Au2O3 (Fdd2): finding the pressure that gives the wanted mean nearest-neighbour distance

I wanted the pressure at which Au2O3 (Fdd2) has a mean nearest-neighbour distance of 1.9998 Å, to within 0.0005 Å. To find it, I ran PET-OMat-S in UPET. I have 0, 2, 4 and 6 GPa to choose from when setting up runs, and nothing in between.

The first run, at 4 GPa, gives 1.9932 Å. The result so far is too low. Since pressure usually brings the atoms closer together, I moved to 2 GPa, which gives 1.9963 Å. A straight line through the last two runs reaches the target at about -0.3 GPa. The nearest setting available is 0 GPa, which gives 2.0000 Å. This lies within the tolerance, which ends the search after three runs.

All runs mentioned so far, in the order I made them:

| pressure (GPa) | mean nearest-neighbour distance (Å) |
|---|---|
| 4 | 1.9932 |
| 2 | 1.9963 |
| 0 | 2.0000 |